# The pressure needed for a set effective electron mass of Sc3GaO6 (R3)

Which pressure brings the effective electron mass of Sc3GaO6 (R3) to 0.831 mₑ within 0.009 mₑ? LDA runs in CP2K 2026.2 decide it. Structures were relaxed beforehand with PBEsol. Choice of setting is restricted to 0, 5, 10 and 20 GPa.

Beginning at 0 GPa: 0.780 mₑ. Too low at the first run, which used the outermost setting. The next run therefore uses 10 GPa and gives 0.880 mₑ.

A straight line through the last two runs reaches the target near 5.1 GPa. The nearest available setting is 5 GPa, which gives 0.831 mₑ. This is within tolerance, and the search ends after three runs.